**Which of the crystals with the rock-salt structure has the bulk modulus we want**

Here there are 12 crystals with the rock-salt structure, and the goal is the one whose bulk modulus comes to 75.8 GPa, within 6.0 GPa. Each candidate is calculated separately with PBE, using SIESTA.

Each candidate's mean nearest-neighbour distance is already known from earlier calculations, and the table below lists them:

| candidate | mean nearest-neighbour distance (Å) |
|---|---|
| PbS | 3.0202 |
| MgSe | 2.7780 |
| ZrAs | 2.7375 |
| SrO | 2.5939 |
| SnSe | 3.0500 |
| YSb | 3.1004 |
| SnS | 2.9404 |
| SnTe | 3.2144 |
| LiCl | 2.5876 |
| GeC | 2.2121 |
| GaN | 2.1454 |
| NbC | 2.2454 |

So, going by earlier results for crystals with the rock-salt structure, a larger mean nearest-neighbour distance mostly means a lower bulk modulus, and that is how the candidate is chosen.

1. Our first pick is ZrAs. It comes out at 120.5 GPa.
2. The value lies above the target. A crystal with a larger mean nearest-neighbour distance should help, so SnS (2.9404 Å) is next, giving 52.9 GPa.
3. Following a straight line through the last two results lands at a mean nearest-neighbour distance near 2.8717 Å. MgSe, at 2.7780 Å, is the nearest remaining match, and it gives 62.3 GPa.

We were aiming for 75.8 GPa, and combining everything computed so far with the rule we searched by, the wanted crystal should have a mean nearest-neighbour distance between 2.7375 Å and 2.7780 Å. The trouble is that no untried candidate lies in that range. Across three runs, the closest value was 62.3 GPa, for MgSe.